Goal: a volume per atom of 29.591 Å³ (within 0.040 Å³) for LaMg (CsCl type), to be reached by adjusting the biaxial strain in the (110) plane. All runs used PET-OMAD-S in UPET. Only the settings -1, -0.5, 0, +0.5 and +1 % were available for runs.

First run at 0 %: 30.038 Å³.

Result too high. Because stretching a crystal usually gives it more volume, the search moved to −1 %, which returned 29.614 Å³. The result lay within the tolerance, so the search stopped there.